## Setting the density of Sr2ZrTiO6 (P4/mmm) by variation of pressure

This entry records a search for the pressure at which Sr2ZrTiO6 (P4/mmm) has a density of 5.242 g/cm³, to within 0.020 g/cm³. All runs use PET-OMat-S in UPET 0.3.1. Calculations could be carried out only at the following settings: 0, 5, 10 and 15 GPa.

A first calculation was made at 0 GPa. It gave 5.087 g/cm³. The present result is too low, and because pressure raises the density, the appropriate side of the range is clear. The next run, at 5 GPa, returned 5.239 g/cm³. The result agrees with the target of 5.242 g/cm³ within the tolerance, so no further runs are needed. The search took two runs.